### Finding the number of layers that gives GaS (R3m) a set band gap

For GaS (R3m), we search for the number of layers that brings the band gap to 1.768 eV. A result within 0.040 eV counts as a match. The method is PBE+D3(BJ), and the program is VASP 6.6.1. Only the following settings are possible for the runs: 1, 2, 3 and 4 layers.

The first result, at 1 layer, is 2.563 eV. The search started at one end of the range, and the result was too high. That leaves only the settings on one side. I chose 2 layers for the next run. The result was 2.097 eV. The last change was in the right direction. It was not enough, so we go on to 4 layers. This gives 1.745 eV. That is close enough to the target of 1.768 eV. The search stops here.

The next table shows every run in the order it was done.

```
layers  band gap (eV)
1               2.563
2               2.097
4               1.745
```